The aim is to find, among 15 crystals of space group P4/mmm, a crystal whose formation energy is -1.79 eV/atom within 0.10 eV/atom. We use MACE-MPA-0 in MACE and calculate one candidate at a time. The table below lists the mean nearest-neighbour distance of each candidate, taken from earlier calculations.

| candidate | mean nearest-neighbour distance (Å) |
|---|---|
| LuYN2 | 2.42 |
| Sr2ZrPbO6 | 2.28 |
| Mn6Hg2CN | 2.17 |
| SrCdO2 | 2.49 |
| TiRu2Ge | 2.63 |
| LuTiN2 | 2.24 |
| La2MnAl8 | 2.86 |
| Hg2Sn2Te3Se | 3.06 |
| In5Ag | 3.18 |
| NbVC2 | 2.17 |
| V2MnCo | 2.49 |
| FePd | 2.70 |
| LaTi2AuO6 | 2.11 |
| LaScAl2O6 | 2.00 |
| NbCo2Rh | 2.65 |

For crystals of space group P4/mmm, earlier results suggest that the mean nearest-neighbour distance and the formation energy tend to rise together. That helps in choosing which candidate to try.

First we calculate LaTi2AuO6 and obtain -2.73 eV/atom.

This is too low, so we go to a crystal with a larger mean nearest-neighbour distance: LuYN2, whose mean nearest-neighbour distance is 2.42 Å. It gives -1.81 eV/atom.

This is the crystal we were after, which ends the search after two runs.